### Progress on screening crystals of space group I-4m2 that contain selenium by band gap

The task is to pick out, from 12 crystals of space group I-4m2 that contain selenium, one with a band gap of 2.32 eV within 0.08 eV. The candidates are calculated singly with PBE in the unnamed plane-wave code.

The table below collects the volume per atom of each candidate, taken from earlier calculations.

```
candidate  volume per atom (Å³)
Cd3Se2S                    28.4
Zn2Be3Se5                  19.7
Zn2CdSe3                   25.5
Zn3Se2S                    22.4
Zn3SeS2                    21.2
Cd3TeSe2                   31.8
Zn5Se3S2                   22.1
Cd3Te2Se                   33.9
ZnBe2Se3                   19.3
Cd3SeS2                    27.2
Cd5Se2S3                   27.5
Be3Te2Se                   20.9
```

Among crystals of space group I-4m2 that contain selenium, a larger volume per atom has mostly gone with a smaller band gap in earlier results, so that is our guide here. The first candidate is Cd3Se2S, and it gives 0.63 eV. The value is too low, so we went for Zn2Be3Se5, which has a smaller volume per atom of 19.7 Å³. It gives 2.36 eV. That matches the target of 2.32 eV, so this crystal is our answer and the search is done.